The thickness of a hydrogen-capped film with (111) faces is varied until the minimum direct gap of Si (diamond) equals 1.61 eV to within 0.02 eV. Each run is a calculation with PBE in ABINIT. Runs can be carried out at 6.3, 9.4, 12.6 and 15.7 Å only.

An initial calculation at 12.6 Å yields 1.66 eV. This is too high. Since a single run does not show in which direction to move, a second run is made at 9.4 Å, giving 1.75 eV. Reversing the direction of the search, the next run is made at 15.7 Å. It gives 1.60 eV. The deviation from 1.61 eV is within the tolerance. The search is therefore complete after three runs.